This search goes through 9 crystals that contain arsenic to find a formation energy of −0.298 eV/atom within 0.020 eV/atom. The calculations use MS2 in VASP 6.6.1, one candidate at a time. The candidates and their known mean atomic masses are listed below.

\begin{tabular}{lrr}
\hline
candidate & structure & mean atomic mass (u) \\
\hline
AlIn2As3 & I-4m2 & 80.23 \\
AlSb2As3 & I-4m2 & 82.54 \\
AlGaAsP & R3m & 50.65 \\
Al3Ga2AsN4 & Imm2 & 35.13 \\
As2SeO2 & I4/mmm & 52.16 \\
Y2VAsO8 & I-4m2 & 35.97 \\
AlGaSbAs & I2\_12\_12\_1 & 73.35 \\
Al2AsP & R3m & 39.96 \\
In2SbAs & Cm & 106.58 \\
\hline
\end{tabular}

The choice of candidates is guided by earlier results for crystals that contain arsenic. In these, the formation energy is mostly higher when the mean atomic mass is higher. Candidate 1 is AlGaAsP. Its formation energy is −0.513 eV/atom. The result is below the target. A higher mean atomic mass is chosen next: AlGaSbAs, with 73.35 u, which gives −0.306 eV/atom. This crystal is the one that was sought. Its value matches the target of −0.298 eV/atom within the tolerance.